This search went through 9 crystals that contain scandium to find one with a density of 6.015 g/cm³, within 0.080 g/cm³, with the density obtained for each candidate in turn from PET-OMAD-S+D3(BJ) calculations in UPET 0.3.1.

Before the search, the mean atomic mass of every candidate was already known. The values are listed here.

```
candidate   structure  mean atomic mass (u)
Sc2AlN3         P-3m1                 26.49
Sc2GaIn3N6       C2/m                 49.01
Sc2Al3BN6          Cm                 22.14
YSc2AlN4         Cmmm                 32.73
YSc2InN4         Cmmm                 43.71
YScAl2N4         P3m1                 30.48
YSc2GaN4         Cmmm                 38.07
YSc2AlN4         Cccm                 32.73
Sc3InN4          C2/m                 38.21
```

Among crystals that contain scandium, earlier results indicated that the density was mostly higher where the mean atomic mass was higher. The search was guided by this. The first candidate was Sc2Al3BN6, whose density came out at 3.510 g/cm³. Because the last result was too low, Sc3InN4, with a higher mean atomic mass of 38.21 u, was calculated next and gave 5.660 g/cm³. Since the value was too low, the next candidate had a higher mean atomic mass. This was YSc2InN4, with a mean atomic mass of 43.71 u, and it gave 6.034 g/cm³. That result matched 6.015 g/cm³ within the tolerance, so the search stopped after three runs.